The question addressed here is which of 11 crystals of space group P-6m2 that contain sulfur has a density of 2.6 g/cm³, within 0.2 g/cm³. The density is calculated with PBEsol in GPAW 26.7.0 for one candidate at a time.

The mean atomic mass of each candidate is already known and is listed in the table below.

```
candidate  mean atomic mass (u)
HgPb5S6                   119.1
InBiS2                     97.0
InAsS2                     63.5
Ca2SeS                     47.8
Na4SrCS                    32.0
Y2GaInS6                   55.5
Ta2SnPbS4                 102.0
Fe4TeSeS2                  61.8
InPS2                      52.5
NbInS2                     68.0
InSbS2                     75.2
```

For crystals of space group P-6m2 that contain sulfur, earlier results indicate that a higher mean atomic mass mostly comes with a higher density. This relation is used to direct the search.

The search opens with InBiS2, for which the density comes to 5.8 g/cm³. The result lies above the target, so the next candidate should have a lower mean atomic mass. This is InPS2, whose mean atomic mass is 52.5 u, and it yields 4.5 g/cm³. Because the value exceeds the target, Na4SrCS is tried next, since its mean atomic mass of 32.0 u is lower. It returns 2.3 g/cm³. Since this is too low, a crystal with a higher mean atomic mass is taken next: Ca2SeS, with a mean atomic mass of 47.8 u, which gives 2.7 g/cm³. This crystal thus meets the target of 2.6 g/cm³, which concludes the search.